# Control of mean nearest-neighbour distance in FeNi2Pt (P-6m2) by thickness of a film with (11-20) faces

The task is to find the thickness of a film with (11-20) faces at which FeNi2Pt (P-6m2) has a mean nearest-neighbour distance of 2.3959 Å, to within 0.0040 Å. Calculations with SevenNet-l3i5, run in SevenNet 0.13.0, are used for this. The setting can take only the values 3.9, 5.3, 6.6 and 7.9 Å, and each run uses one of these.

The search starts at 7.9 Å. The result there is 2.4079 Å. An extreme setting was used first, and the value it produced is above the target. Because no setting lies further out, the search proceeds inward to 6.6 Å, which gives 2.3967 Å. This meets the target of 2.3959 Å within the tolerance. The search is complete.